For Bi2Se3 (single layer), I searched for the biaxial strain in its plane that gives a band gap of 0.905 eV, within 0.010 eV. The runs used PBEsol in VASP 6.6.1. At the moment the only settings I can compute are 0, +0.8, +1.6 and +3.2 %.

At 0 %, the first result is 1.111 eV. Since the first run already used a setting at the end of the range, there was nowhere to go but back. Its value had been too high. I moved to +0.8 %. That run gives 1.067 eV. A straight line through the last two runs reaches the target at about +3.75 %. The nearest available setting is +3.2 %, which gives 0.902 eV. That is close enough to the target of 0.905 eV, and I stopped there.